**Searching crystals of space group Amm2 for a given bulk modulus**

We're looking among 9 crystals of space group Amm2 for one with a bulk modulus of 278.70 GPa, to within 8.00 GPa. We work through them one by one, using PET-OMat-S in UPET.

For each candidate, the mean nearest-neighbour distance is already known from earlier calculations, as shown in the table.

\begin{tabular}{lr}
\hline
candidate & mean nearest-neighbour distance (Å) \\
\hline
Al3BSbAs2P & 2.274 \\
Zr3Ta2CN4 & 2.267 \\
HfTi3N2 & 2.114 \\
Ni3Ru7 & 2.580 \\
Ta2NbCN2 & 2.122 \\
NiCu2Ag3Sn2 & 2.738 \\
Zr2VIr3Si3 & 2.531 \\
Y4Mg2Ni2CuAg & 2.791 \\
FeCo2NiB4 & 1.956 \\
\hline
\end{tabular}

For crystals of space group Amm2, a larger mean nearest-neighbour distance has mostly gone with a lower bulk modulus in earlier results, so that's a useful guide here. The first candidate is Al3BSbAs2P, which gives 74.24 GPa. This is too low. A crystal with a smaller mean nearest-neighbour distance is next. This is FeCo2NiB4, with a mean nearest-neighbour distance of 1.956 Å. It gives 279.43 GPa. So this is the crystal we were looking for.